**Crystals of three elements screened for band gap**

Among 11 crystals of three elements, I searched for one with a band gap of 1.560 eV, within 0.100 eV. The calculations used PBEsol+D3(BJ) in VASP, one candidate per run. The structures were not relaxed with the method used here. That step was done with r2SCAN.

Each candidate's mean atomic mass is already available. I list them below.

| candidate | structure | mean atomic mass (u) |
|---|---|---|
| CsTlO | C2/m | 117.76 |
| GaIn3S6 | R3 | 60.65 |
| LaSO | Cmce | 62.32 |
| GeSnO4 | Pc | 42.56 |
| SrSiO3 | cubic perovskite | 32.74 |
| AlInP2 | I-42d | 50.94 |
| SiCN2 | Pmn2_1 | 17.03 |
| BeSnAs2 | I-42d | 69.39 |
| AlGaSe3 | C2/m | 66.72 |
| CaBe2As2 | P-3m1 | 41.59 |
| ZnCuTe2 | P3m1 | 96.03 |

Earlier results for crystals of three elements show that those with a higher mean atomic mass mostly have a smaller band gap. I used that to choose among the candidates.

1. I started with LaSO, which gives 1.420 eV.
2. Too low, so I picked GaIn3S6, whose mean atomic mass is lower at 60.65 u. Its result is 0.295 eV.
3. With GaIn3S6, the rule of thumb failed. Other factors besides mean atomic mass matter here. To bring the value up, the search turns to SiCN2, which has a lower mean atomic mass of 17.03 u. Its result is 1.520 eV.

So this is the crystal that meets 1.560 eV.